Selecting from crystals of space group Pnc2 by density

We searched 16 crystals of space group Pnc2 for one with a density of 6.2 g/cm³, within 0.1 g/cm³. Each candidate was calculated in turn with r2SCAN in VASP 6.6.1. For each candidate, the table gives the known mean atomic mass.

| candidate | mean atomic mass (u) |
|---|---|
| ZnWSe4 | 94.2 |
| SnSiO4 | 35.1 |
| ZrSnO4 | 45.7 |
| CdWSe4 | 102.0 |
| VSnO4 | 38.9 |
| GeSnO4 | 42.6 |
| TiVO4 | 27.1 |
| Sc2TaNbO8 | 41.0 |
| WMoC | 97.3 |
| SiGeO4 | 27.5 |
| WSiO4 | 46.0 |
| HfSnO4 | 60.2 |
| TaNbAl2O8 | 38.0 |
| VWO4 | 49.8 |
| TiSnO4 | 38.4 |
| TiGeO4 | 30.7 |

The choice of candidates followed a trend from earlier results for crystals of space group Pnc2. In these, the mean atomic mass and the density mostly rise together.

For TiVO4, the first candidate, the density is 4.5 g/cm³. The result falls short of the target. VWO4, with its higher mean atomic mass of 49.8 u, gives 7.7 g/cm³. A straight line through the last two results points to a mean atomic mass near 39.2 u. The nearest candidate left is VSnO4 (38.9 u), and it gives 6.0 g/cm³. A straight line through the last two results puts the target at a mean atomic mass of about 40.2 u. Of the remaining candidates, Sc2TaNbO8 comes nearest (41.0 u). It gives 5.9 g/cm³. The result for Sc2TaNbO8 moved away from the target, against the rule of thumb. The mean atomic mass is not all that counts. To raise the result, we chose ZrSnO4, whose mean atomic mass is higher (45.7 u). This gives 6.2 g/cm³. This crystal meets the target of 6.2 g/cm³, and the search ends.